### A search among crystals of space group Cm that contain arsenic for a given density

The question is which of 11 crystals of space group Cm that contain arsenic has a density of 5.913 g/cm³, within 0.100 g/cm³. The density is calculated with rVV10 in the unnamed plane-wave code, one candidate at a time.

Already known for each candidate is the mean atomic mass, listed as follows.

```
candidate    mean atomic mass (u)
AsP3                           42
As3PTe6                       102
B3As                           27
Al2B4AsN5                      20
AsP3Te6                        93
Bi3As                         175
BiSb2AsS6                      72
In2B4AsN5                      35
Al2Ga4As3I3                    78
Sb3As                         110
Ga2AsI                         85
```

Among crystals of space group Cm that contain arsenic, a higher mean atomic mass has mostly come with a higher density in earlier results, which guides the selection.

The calculation for In2B4AsN5, taken first, yields 3.854 g/cm³.

The result is too low, which points to a higher mean atomic mass. The next candidate is therefore Ga2AsI, with a mean atomic mass of 85 u, and it gives 4.773 g/cm³.

Since the result is too low, Sb3As is taken next, with its higher mean atomic mass of 110 u. It gives 5.862 g/cm³.

With this value inside the tolerance, the search is complete after three runs.